Objective: identify which of 10 crystals of space group I-4m2 has a maximum zone-centre phonon frequency without LO shift of 948.45 cm⁻¹, within 20.00 cm⁻¹. The maximum zone-centre phonon frequency without LO shift is calculated for one candidate at a time with PBEsol in VASP 6.6.1.

The bulk modulus of each candidate, known from earlier calculations, is listed below.

| candidate | bulk modulus (GPa) |
|---|---|
| In5SbAs2P2 | 56.2 |
| Al5As3P2 | 78.0 |
| YScIn2N4 | 179.4 |
| ZrGeO4 | 180.1 |
| Mg2Zn3SeS4 | 66.9 |
| In2AgAsSe2 | 54.3 |
| CdHg4Te5 | 40.8 |
| Al2BAs2P | 92.0 |
| Si2Sn | 70.5 |
| Hf2SiSnO8 | 212.3 |

In earlier results for crystals of space group I-4m2, crystals with a higher bulk modulus mostly also had a higher maximum zone-centre phonon frequency without LO shift, and this is used to direct the search.

Starting with In2AgAsSe2, the calculation yields a maximum zone-centre phonon frequency without LO shift of 216.17 cm⁻¹.

Since the value falls short of the target, the search moves to a higher bulk modulus. Hf2SiSnO8, at 212.3 GPa, gives 943.01 cm⁻¹.

The result agrees with the target of 948.45 cm⁻¹ within the tolerance. This crystal is therefore the one sought, found after two runs.